Calculations with LDA (VWN) in FLEUR MaX-R8.1 are made, candidate by candidate, to find which of 10 crystals that contain nitrogen reaches a density of states near the Fermi level of 0.39 states/eV per atom within 0.01 states/eV per atom. The crystal structures had been relaxed beforehand with rev-vdW-DF2. Values of mean atomic mass, already known, are tabulated for the candidates below.

```
candidate       mean atomic mass (u)
B2PN (P-3m1)                      17
ZnSiN2 (P-6m2)                    30
In2PN (P-3m1)                     69
Ga2PN (P-3m1)                     46
SiPbN2 (P-6m2)                    66
B2SbN (P-3m1)                     39
ZnGeN2 (P-6m2)                    42
BN (WC type)                      12
BaSiN2 (P-6m2)                    48
Al2PN (P-3m1)                     25
```

For crystals that contain nitrogen, earlier results indicate that the density of states near the Fermi level is mostly higher where the mean atomic mass is higher. Candidates are chosen accordingly.

For In2PN, the first candidate, a density of states near the Fermi level of 0.41 states/eV per atom is obtained. As the last value lies above the target, SiPbN2, with a lower mean atomic mass of 66 u, follows. It yields 0.61 states/eV per atom. The value obtained for SiPbN2 moved in the wrong direction, so the mean atomic mass alone does not decide the outcome. Further candidates are calculated. A lower mean atomic mass is sought because the last value is too high. The candidate ZnSiN2 (30 u) is taken and gives 0.39 states/eV per atom. This is the crystal that was looked for. The search is concluded after three runs.